We used VASP with PBE to work out which pressure gave Hf3BC2 (I4/mmm) a lattice parameter a of 3.270 Å, allowing 0.004 Å either way. Only the settings 0, 4, 8, 12 and 16 GPa are admissible for the calculations.

We started at 0 GPa and got 3.330 Å.

At this point the value was too high. We knew that pressure usually shortens the lattice parameters, so we moved to 8 GPa, which gave 3.291 Å.

Joining the last two results with a straight line pointed to about 12.3 GPa for the target. The run at 12 GPa, the nearest available setting, gave 3.273 Å.

That fell inside the tolerance, and we were done after three runs.

For reference, this is every run we made, listed in the order we made them.

| pressure (GPa) | a (Å) |
|---|---|
| 0 | 3.330 |
| 8 | 3.291 |
| 12 | 3.273 |